The aim is to identify, among 12 crystals of space group P-1, a crystal whose volume per atom is 32.8 Å³ within 0.7 Å³. Calculations with PBE+D3(BJ) in GPAW are performed on one candidate at a time. For all candidates, the mean atomic mass is available beforehand and appears in the table that follows.

```json
[
  {"candidate": "Zr3Se2S4", "mean atomic mass (u)": 62},
  {"candidate": "NbSeSBr2", "mean atomic mass (u)": 73},
  {"candidate": "VAsO5", "mean atomic mass (u)": 29},
  {"candidate": "As2S3", "mean atomic mass (u)": 49},
  {"candidate": "Sb4Te5Se", "mean atomic mass (u)": 120},
  {"candidate": "LiAgAu2I8", "mean atomic mass (u)": 127},
  {"candidate": "MnReS4", "mean atomic mass (u)": 62},
  {"candidate": "SbI3Cl2F6", "mean atomic mass (u)": 57},
  {"candidate": "SbI3Cl8", "mean atomic mass (u)": 66},
  {"candidate": "Re3S4Cl", "mean atomic mass (u)": 90},
  {"candidate": "SbPF10", "mean atomic mass (u)": 29},
  {"candidate": "MnS2", "mean atomic mass (u)": 40}
]
```

Earlier results for crystals of space group P-1 show that those with a higher mean atomic mass mostly have a larger volume per atom, and this tendency guides the choice of candidates.

For SbI3Cl8, the first candidate, the volume per atom is found to be 31.7 Å³. The value lies below the target. The next candidate is therefore NbSeSBr2, with a higher mean atomic mass of 73 u, and its calculation yields 24.7 Å³. For NbSeSBr2, the result moved away from the target in spite of the rule of thumb. Evidently the mean atomic mass is not all that matters, and further candidates are considered. Since the value falls short of the target, the search turns to a crystal with a higher mean atomic mass, namely Sb4Te5Se (120 u). The result is 30.6 Å³. As the result is too low, LiAgAu2I8 is chosen next, its mean atomic mass of 127 u being higher. It produces 32.4 Å³. Accordingly, this is the crystal sought, and no further candidates need to be examined.